# Choosing the biaxial strain in the (100) plane that gives ZrO2 (P4_2/mnm) a wanted in-plane stress

Using rigid-ion Morse in LAMMPS 22 Jul 2025, we look for the biaxial strain in the (100) plane that brings the in-plane stress of ZrO2 (P4_2/mnm) to 3.7 GPa, within 0.8 GPa. Keep in mind, though, that runs are possible at -2.4, -1.2, +1.2 and +2.4 % and nowhere in between.

Beginning at -2.4 %, the result is -7.8 GPa. What we have so far is too low. Physics helps here: more stretching needs more tensile stress. Following that, the next setting is -1.2 %, and it gives -3.9 GPa. Drawing a straight line through the last two points puts the target near +1.1 %, so we go to +1.2 %, the closest available setting, and get 3.7 GPa. That result is within the tolerance, and the search ends.